At what biaxial strain in the (001) plane does Al2NiRu (P4/mmm) have a volume per atom of 12.636 Å³, within 0.050 Å³? Calculations with PBE in VASP 6.6.1 answer this. Of all possible settings, only -3, -1.5, 0, +1.5 and +3 % are covered by calculations.

The first run, at 0 %, gives 12.902 Å³.

It is known that stretching a crystal usually gives it more volume. With the current value too high, the next run uses -1.5 % and yields 12.667 Å³.

With that, the result lies within the tolerance, and the search stops after two runs.